We want to find the share of Sr replaced by Ba at which Sr (bcc) has a volume per atom of 56.32 Å³, to within 0.40 Å³. The calculations use PBEsol in GPAW. Only the settings 0, 25, 50, 75 and 100 % can actually be computed here.

At 0 %, the first result is 50.81 Å³. We started at the edge of the range and landed too low. From here the search can only go one way, so we try 50 %. This gives 55.00 Å³. A straight line through the last two runs reaches the target at about 66 %. The nearest available setting is 75 %, and it gives 56.51 Å³. That meets the target, so we stop after three runs.

The following table gathers the runs discussed above and keeps the order in which they were run.

| share replaced (%) | volume per atom (Å³) |
|---|---|
| 0 | 50.81 |
| 50 | 55.00 |
| 75 | 56.51 |